Which share of P replaced by As gives BP (zinc blende) the wanted density

Target: a density of 3.04 g/cm³ for BP (zinc blende), within 0.10 g/cm³. The share of P replaced by As is varied. Runs use r2SCAN in VASP 6.6.1. Runs are available only at 0, 25, 50, 75 and 100 %.

At 75 %, the first run gives 4.72 g/cm³. This is above the target. To find the direction, a second run is made at 50 %. It gives 4.19 g/cm³. The last step moved toward the target but stopped short. A run further on, at 0 %, gives 2.98 g/cm³. That is close enough to 3.04 g/cm³. Search done after three runs. By interpolation between runs, the setting for exactly 3.04 g/cm³ is about 2.5 %.

For reference, the table repeats all runs in the order they were carried out.

```json
[
  {"share replaced (%)": 75, "density (g/cm³)": 4.72},
  {"share replaced (%)": 50, "density (g/cm³)": 4.19},
  {"share replaced (%)": 0, "density (g/cm³)": 2.98}
]
```